# Locating a prescribed volume per atom among crystals that contain carbon

Of 11 crystals that contain carbon, one with a volume per atom of 7.6 Å³, within 0.5 Å³, is sought. Each candidate is calculated in turn with PBE in VASP. Each candidate, with its mean atomic mass, which is already known:

| candidate | mean atomic mass (u) |
|---|---|
| Sn2C3 (P4/mmm) | 55 |
| ZnC (CsCl type) | 39 |
| Si4C (P1) | 25 |
| Mg2C3 (Fmm2) | 17 |
| Al3C (P6_3/mmc) | 23 |
| C3N (P1) | 13 |
| Si3B2C2 (P4/mmm) | 19 |
| Ti4C (I4/mmm) | 41 |
| Sr2TiC2 (P6/mmm) | 49 |
| Pb2C (antifluorite) | 142 |
| Hf3C (P6_3/mmc) | 137 |

Trend for crystals that contain carbon from earlier results: higher mean atomic mass, mostly larger volume per atom. The candidates are chosen accordingly.

Run 1, Pb2C: 24.0 Å³. Too high, so a crystal with a lower mean atomic mass is next: Si4C, with mean atomic mass 25 u. It gives 16.1 Å³. Above the target, so the choice moves to a lower mean atomic mass. C3N (13 u) gives 7.6 Å³. This meets the target of 7.6 Å³, so the search ends with this crystal.